At which share of In replaced by Al does In4As3P (Amm2) attain a lattice parameter c of 11.553 Å, to within 0.040 Å? This was determined from PW91 calculations performed with GPAW. Calculations are available only at the following settings: 0, 25, 50, 75 and 100 %.

At 25 %, the calculation gives 11.989 Å. The result is too high. Because one run does not reveal the trend, a further calculation at 50 % was carried out, giving 11.775 Å.

From a linear estimate based on the last two runs, the target should be reached near 76 %. The run at 75 %, the nearest available setting, gives 11.553 Å. This agrees with the target of 11.553 Å within the tolerance, and the search ends after three runs.